### Selecting from crystals of space group Pnma by mean nearest-neighbour distance

One candidate at a time, calculations with PBE+D3(BJ) in VASP determine the mean nearest-neighbour distance until one of 9 crystals of space group Pnma gives 1.3569 Å within 0.0300 Å. For every candidate, the mean atomic mass is already known and appears in the table.

```
candidate  mean atomic mass (u)
SbSeBr                     93.5
As2S3                      49.2
AlHO2                      15.0
BiSeBr                    122.6
YCuS2                      54.1
P2S3                       31.6
Bi2Se3                    131.0
Sb2S3                      67.9
BaI2                      130.4
```

Among crystals of space group Pnma, a higher mean atomic mass mostly goes with a larger mean nearest-neighbour distance, according to earlier results. The search uses this to choose candidates.

Starting with BaI2, the search obtains 3.4897 Å. The value is too high, so AlHO2, with a lower mean atomic mass of 15.0 u, comes next and gives 1.3728 Å. This crystal is the one the search looks for, so the search stops here.